Control of the mean nearest-neighbour distance of LaHO2 (P2_1/m) by way of the biaxial strain in the (001) plane

The aim is to find the biaxial strain in the (001) plane at which LaHO2 (P2_1/m) has a mean nearest-neighbour distance of 1.6778 Å, to within 0.0010 Å. Each run uses PET-MAD-S 1.6 in UPET. No setting other than -4.5, -3, -1.5 and 0 % is available for a run.

The search begins at -3 %, which gives 1.6690 Å. So far the result is too low. It is known that stretching a crystal usually moves its atoms apart. The search therefore moves to -1.5 %, which gives 1.6778 Å. The target is reached at -1.5 %, which gives 1.6778 Å.